Our aim is a crystal with a density of states near the Fermi level of 0.67 states/eV per atom, within 0.03 states/eV per atom, among 13 elemental crystals. We calculate candidates one after the other with r2SCAN+D4 in VASP. The following table collects the mean nearest-neighbour distance of the candidates from earlier calculations.

```
candidate  structure  mean nearest-neighbour distance (Å)
K                fcc                                 4.75
Mg               fcc                                 3.17
Ag              R-3m                                 2.87
Bi             Pm-3m                                 3.24
Ca               fcc                                 3.93
Al               fcc                                 2.81
As             Pm-3m                                 2.69
Na               bcc                                 3.68
In             Pm-3m                                 3.03
Rb          I4_1/amd                                 4.72
Sb               fcc                                 3.35
In               bcc                                 3.24
Ba               bcc                                 4.38
```

Among elemental crystals, a larger mean nearest-neighbour distance mostly goes with a higher density of states near the Fermi level, according to earlier results. The search uses this to pick candidates.

1. We start with Al, which gives 0.34 states/eV per atom.
2. The result is too low, so we move to a crystal with a larger mean nearest-neighbour distance: Sb, with 3.35 Å. It gives 0.67 states/eV per atom.

This is the crystal in question, and the search ends after two runs.